This entry determines, by PBEsol calculations in VASP 6.6.1, the biaxial strain in the (11-20) plane at which InAlN2 (P3m1) attains an in-plane stress of 6.266 GPa within 0.600 GPa. Calculations can be done at -2, -1, +1 and +2 % and at no other settings.

A first calculation at −2 % yields −6.138 GPa. So far the result is too low. It is known that more stretching needs more tensile stress. This points me to −1 %, and that run gives −3.117 GPa. On a straight line through the last two runs the target lies at about +2.1 %, so I go to +2 %, the nearest setting on offer. It gives 6.220 GPa. This is within the tolerance, so I stop here.